### A formation energy target and a screen of crystals of four elements

Here the task is to pick, out of 8 crystals of four elements, one whose formation energy is -0.94 eV/atom, within 0.10 eV/atom. Each candidate is run separately with PBEsol in Quantum ESPRESSO.

The mean atomic mass is already known for every candidate, as listed below.

| candidate | structure | mean atomic mass (u) |
|---|---|---|
| Ga2InSbP2 | Imm2 | 73.0 |
| La6InCdC2 | P4/mmm | 108.5 |
| TiCr2MoN4 | Pmm2 | 38.0 |
| Na2YTe2F | Cmmm | 68.2 |
| GaIn2As2P | P-4m2 | 80.0 |
| MgZn3Se2S2 | Cm | 55.3 |
| ScHf2AlO7 | C2 | 49.2 |
| Sr2ZrHfO6 | Fm-3m | 54.1 |

Going by earlier results for crystals of four elements, those with a higher mean atomic mass mostly have a higher formation energy. This guides which one to try. For Sr2ZrHfO6, the first candidate, the calculation gives -3.38 eV/atom. Too low. Moving to a higher mean atomic mass, the next candidate is GaIn2As2P at 80.0 u, giving -0.22 eV/atom. A straight line through the last two results puts the target at a mean atomic mass of about 74.1 u. Of those left, Ga2InSbP2 comes nearest (73.0 u), and it gives -0.20 eV/atom. Here Ga2InSbP2 breaks the rule of thumb, moving away from the target, so more than mean atomic mass matters. Since the result is above the target, I picked MgZn3Se2S2, with a lower mean atomic mass of 55.3 u, and got -0.85 eV/atom. Close enough: this is the crystal that was wanted.